Among 11 crystals of space group Cm that contain arsenic, a crystal with a volume per atom of 27.4 Å³ (tolerance 0.4 Å³) is sought. Each candidate is calculated separately with PBE in VASP 6.6.1.

Known values of mean atomic mass for all candidates:

| candidate | mean atomic mass (u) |
|---|---|
| GaIn5AsN5 | 65.73 |
| GaIn5As5P | 87.45 |
| In3AsP2 | 80.22 |
| Al3Ga2Sb3As2 | 73.55 |
| Al5InAs3P3 | 47.28 |
| Al4In3As2P5 | 54.08 |
| AlIn3Sb2As2 | 95.60 |
| Al8As7P | 48.21 |
| Al5Ga3Sb3As5 | 67.75 |
| Pb4AsTe2Br | 154.85 |
| Sr2Pb2Bi2AsCl3 | 118.89 |

For crystals of space group Cm that contain arsenic, earlier results indicate that mean atomic mass and volume per atom mostly rise together: a higher mean atomic mass goes with a larger volume per atom. This relation is used to select candidates.

Run 1, Al4In3As2P5: 23.8 Å³.

To raise the result, In3AsP2 is chosen, whose mean atomic mass is higher (80.22 u). Its value is 27.5 Å³.

The search is complete: the crystal sought has been identified after two runs.